**Search for the share of Si replaced by Ge at which SnSiO4 (P2) reaches a target lattice parameter b**

The lattice parameter b of SnSiO4 (P2) is to reach 5.169 Å, within 0.004 Å, by choice of the share of Si replaced by Ge. Runs use PBE in VASP. No settings other than 0, 33.3, 66.7 and 100 % are available for runs.

A first run at 66.7 % yields 5.199 Å. This is too high, and one run does not show which way to go. A second run at 100 % gives 5.214 Å. Taking the last two runs as a straight line, the target falls at about 0 %. The closest setting available, 0 %, yields 5.143 Å. A linear estimate through the last two results gives about 37 %. Nearest available is 33.3 %: 5.172 Å. This meets the target within the tolerance. The search ends after four runs.

For reference, the complete sequence of runs is tabulated below.

| share replaced (%) | b (Å) |
|---|---|
| 66.7 | 5.199 |
| 100 | 5.214 |
| 0 | 5.143 |
| 33.3 | 5.172 |